## Locating a desired shear modulus among crystals that contain arsenic

Which of 12 crystals that contain arsenic comes to a shear modulus of 75.5 GPa, within 2.0 GPa? Calculations with PET-OMAD-S in UPET 0.3.1, made one candidate at a time, answer this. For each candidate, the mean nearest-neighbour distance was already available from earlier calculations. These values are as follows.

| candidate | structure | mean nearest-neighbour distance (Å) |
|---|---|---|
| BaSrCd4As4 | C2/m | 2.81 |
| AlB2AsP2 | I-4m2 | 2.08 |
| Pt2AsN3 | P2_1 | 1.75 |
| In2AsP | R3m | 2.57 |
| In3AgAs2Se2 | P-4m2 | 2.62 |
| BaAgAs | P6_3/mmc | 2.91 |
| Ga5SbAs2P2 | R3m | 2.41 |
| GaIn3As3N | Pm | 2.32 |
| B4AsP3 | Cm | 1.97 |
| Al3AsN2 | I-4m2 | 2.02 |
| Ga2InAs3 | I-4m2 | 2.49 |
| Al2GaAs2P | Cm | 2.40 |

Earlier results show a tendency among crystals that contain arsenic: a larger mean nearest-neighbour distance mostly goes with a lower shear modulus. This served as a guide for the choice.

I began with AlB2AsP2, which gave 72.5 GPa.

As the result was below the target, the next candidate needed a smaller mean nearest-neighbour distance. Al3AsN2, with 2.02 Å, gave 53.5 GPa.

The result for Al3AsN2 moved away from the target, against the rule of thumb, so the mean nearest-neighbour distance is not all that counts. With the result too low, a smaller mean nearest-neighbour distance was called for, and Pt2AsN3 (1.75 Å) came next, giving 74.2 GPa.

That places the crystal within the tolerance, and the search among the candidates ended there.